The task was to set the share of S replaced by Se so that SiS2 (CdI2 type) had a band gap of 0.95 eV, within 0.05 eV. Calculations with rVV10 in the unnamed plane-wave code answered it. The available settings were 0, 25, 50, 87.5 and 100 %. No others could be used.

The first run was at 100 %. It gave 0.30 eV. The first run had used the setting at one end of the range. Its result was too low. Only settings on one side were left. The next was 50 %. It gave 0.44 eV. We had moved the right way, though not enough. A run at 25 % gave 0.92 eV. That met the tolerance. The search was over after three runs.